We look for the biaxial strain in the (0001) plane that brings the in-plane stress of HfSnO3 (R-3) to −2.99 GPa, with a tolerance of 0.70 GPa, using r2SCAN+rVV10 calculations in VASP 6.6.1. Calculations are possible at -3, -1.5, +1.5 and +3 %, but not at any setting in between.

The first calculation is made at −3 % and gives −7.08 GPa.

At this stage the value is too low. We know that more stretching needs more tensile stress, so we move to +1.5 % and obtain 3.18 GPa.

A linear estimate from the last two runs puts the target at about −1.2 %. The nearest setting we can use is −1.5 %, giving −3.42 GPa.

The target of −2.99 GPa is met within the tolerance, and the search ends here.